**Matching a wanted net spin moment per atom within crystals of space group P3m1**

Which of 12 crystals of space group P3m1 has a net spin moment per atom of 0.335 μB, within 0.050 μB? I worked through them one at a time with LDA calculations in GPAW 26.7.0. For the structures I used PBE relaxations done in advance, with a different method from the one used here. I collected the density of states near the Fermi level of the candidates from earlier calculations in this table:

```json
[
  {"candidate": "CoPd", "DOS within 0.2 eV of the Fermi level (states/eV per atom)": 0.996},
  {"candidate": "Co2NiRh", "DOS within 0.2 eV of the Fermi level (states/eV per atom)": 1.256},
  {"candidate": "MnCuSe2", "DOS within 0.2 eV of the Fermi level (states/eV per atom)": 0.543},
  {"candidate": "MnCoPd", "DOS within 0.2 eV of the Fermi level (states/eV per atom)": 1.654},
  {"candidate": "AlCoAg", "DOS within 0.2 eV of the Fermi level (states/eV per atom)": 0.831},
  {"candidate": "NbCrN2", "DOS within 0.2 eV of the Fermi level (states/eV per atom)": 0.609},
  {"candidate": "MnCoPt", "DOS within 0.2 eV of the Fermi level (states/eV per atom)": 1.516},
  {"candidate": "MnCoNi", "DOS within 0.2 eV of the Fermi level (states/eV per atom)": 1.807},
  {"candidate": "CoCu", "DOS within 0.2 eV of the Fermi level (states/eV per atom)": 0.629},
  {"candidate": "TiMoN2", "DOS within 0.2 eV of the Fermi level (states/eV per atom)": 0.564},
  {"candidate": "Co2NiIr", "DOS within 0.2 eV of the Fermi level (states/eV per atom)": 1.381},
  {"candidate": "CoRh", "DOS within 0.2 eV of the Fermi level (states/eV per atom)": 1.352}
]
```

I chose the next candidate using a trend from earlier results: for crystals of space group P3m1, a higher density of states near the Fermi level mostly means a larger net spin moment per atom. The first candidate is CoRh, and its net spin moment per atom comes out as 0.864 μB. This is too high, so a crystal with a lower density of states near the Fermi level is next: AlCoAg, with 0.831 states/eV per atom. It gives 0.314 μB. So this is the crystal I was looking for.